# Search over biaxial strain in the (001) plane for a target band gap in HfTiO4 (Pnc2)

To find the biaxial strain in the (001) plane at which the band gap of HfTiO4 (Pnc2) comes to 3.192 eV within 0.007 eV, we ran PBE calculations in VASP. The possible settings were -2.4, -1.2, 0, +1.2 and +2.4 %, and runs were restricted to these.

We started at 0 %, which gave 3.102 eV. The value was below the target. Since the direction was not yet known, we tried +1.2 % next and got 2.985 eV. From a linear estimate through the last two runs, the target lay at about −0.9 %. We ran the nearest available setting, −1.2 %, and got 3.171 eV. Still short of the target, though moving the right way. We went on to −2.4 %, which gave 3.188 eV. That result met the target of 3.192 eV, and no further runs were made.